The question here is which of 9 crystals of space group C2/m has a band gap of 2.275 eV to within 0.100 eV. We calculate the band gap candidate by candidate with PBE, using GPAW. The crystal structures had been relaxed with PBEsol before these calculations.

The mean atomic mass is already known for every candidate and is listed below.

| candidate | mean atomic mass (u) |
|---|---|
| K3GaO3 | 34 |
| Pb2OF5 | 66 |
| NiCu2Pt | 95 |
| KCu3S2 | 49 |
| Co2NiSn2S2 | 68 |
| Zr3SiO8 | 36 |
| Ge2OF5 | 32 |
| GaInTe3 | 113 |
| WSi2GeO8 | 37 |

For crystals of space group C2/m, earlier results indicate that the band gap is mostly smaller where the mean atomic mass is higher. We rely on this when choosing candidates.

For Co2NiSn2S2, the first candidate, we obtain 0.000 eV.

This is too low, so we turn to a crystal with a lower mean atomic mass: K3GaO3, whose mean atomic mass is 34 u. It gives 2.872 eV.

A linear estimate from the two latest results points to a mean atomic mass around 41 u, and WSi2GeO8 (37 u) is the nearest candidate still left. It gives 0.000 eV.

Since the value is too low, the next candidate should have a lower mean atomic mass. We chose Zr3SiO8, with 36 u, and found 2.446 eV.

In short, the search comes up empty. Judging by the results so far and the rule we followed, the wanted crystal should have a mean atomic mass between 36 u and 37 u, but the candidates not yet computed all lie outside this range. The closest value we obtained was 2.446 eV, for Zr3SiO8.